At which pressure does the volume per atom of AlNi (CsCl type) equal 11.383 Å³, within 0.020 Å³? Calculations with r2SCAN in the unnamed plane-wave code settle it. The search is limited to 0, 1.5, 3 and 6 GPa. Runs cannot be made at any other setting.

The first run is at 0 GPa. It gives 11.738 Å³. The value so far is too high. It is known that pressure lowers the volume per atom. The next setting is therefore 3 GPa. It gives 11.547 Å³. The last two runs define a straight line. It meets the target near 5.6 GPa. The run is made at 6 GPa, the nearest setting, and gives 11.371 Å³. This lies within the tolerance. The search took three runs.